# Screening of crystals with the fcc structure by elastic constant C12

The aim was to find which of 10 crystals with the fcc structure had an elastic constant C12 of 187 GPa, within 9 GPa. The elastic constant C12 was calculated with PBEsol in VASP 6.6.1 for one candidate at a time. Values of the mean nearest-neighbour distance for each candidate were available from earlier calculations and are listed in the following table.

```
candidate  mean nearest-neighbour distance (Å)
Pt                                       2.770
Pr                                       3.178
Y                                        3.514
Zn                                       2.718
Sc                                       3.219
Ir                                       2.710
Er                                       3.500
Gd                                       3.504
Ni                                       2.448
Tc                                       2.708
```

Among crystals with the fcc structure, a larger mean nearest-neighbour distance had been found mostly to go with a lower elastic constant C12 in earlier results. The search made use of this trend.

1. Pr was calculated first, and its elastic constant C12 was found to be 19 GPa.
2. Being too low, the result led to the choice of Ni, a crystal with a smaller mean nearest-neighbour distance of 2.448 Å, which yielded 184 GPa.

The search concluded with Ni, whose value of 184 GPa met the target.